## Among films with (001) faces that contain selenium, one crystal with the wanted work function

Here, 13 films with (001) faces that contain selenium are candidates for a work function of 4.833 eV, with a tolerance of 0.080 eV. Their work functions are calculated singly with PBE, run in VASP 6.6.1, until one fits.

The table below lists the candidates together with their mean nearest-neighbour distance, as obtained in earlier calculations.

| candidate | crystal structure | film | mean nearest-neighbour distance (Å) |
|---|---|---|---|
| CdSe(001) | rock salt | 17.2 Å | 2.81 |
| LaMn2Se3(001) | – | 9 Å, Mn at the surface | 2.79 |
| LaSc2Se3(001) | – | 9 Å, Sc at the surface | 2.82 |
| CuSe2(001) | Pnnm | 9.5 Å | 2.41 |
| CoSe2(001) | Pa-3 | 8.8 Å | 2.38 |
| PdTeSe(001) | C2/m | 11.5 Å | 2.58 |
| LaLu2Se3(001) | – | 9 Å, Lu at the surface | 2.87 |
| Ag2Se(001) | P2_12_12_1 | 15.4 Å | 2.65 |
| Ga2In3Te3Se2(001) | C2/m | 13.5 Å | 2.76 |
| ScSe(001) | rock salt | 10.9 Å | 2.72 |
| KFeSe2(001) | C2/c | 7.8 Å | 2.54 |
| LaGd2Se3(001) | – | 9 Å, Gd at the surface | 2.92 |
| PdSe2(001) | Pa-3 | 9.3 Å | 2.47 |

The choice of candidates is guided by a trend seen in earlier results for films with (001) faces that contain selenium, in which a larger mean nearest-neighbour distance is mostly accompanied by a smaller work function. The search starts with LaGd2Se3(001), which gives 2.706 eV. The last result lies below the target, which points to a crystal with a smaller mean nearest-neighbour distance. PdSe2(001), at 2.47 Å, produces 4.812 eV. That matches the target of 4.833 eV, so this crystal is the one being looked for.